## Finding the share of Ti replaced by Ge at which TiO2 (P6_3/mmc) reaches a given mean nearest-neighbour distance

We wish to determine the share of Ti replaced by Ge for which TiO2 (P6_3/mmc) has a mean nearest-neighbour distance of 1.746 Å, allowing a tolerance of 0.003 Å. Each trial is a calculation with WC, carried out in SIESTA. The admissible settings for a run are 0, 25, 50, 75 and 100 %. No other values can be treated.

Starting at 25 %, we obtain 1.783 Å. This is too high. With a single run the direction is not yet known, so a second run is made at 75 %. It gives 1.748 Å. This agrees with the target within the tolerance, and the search concludes.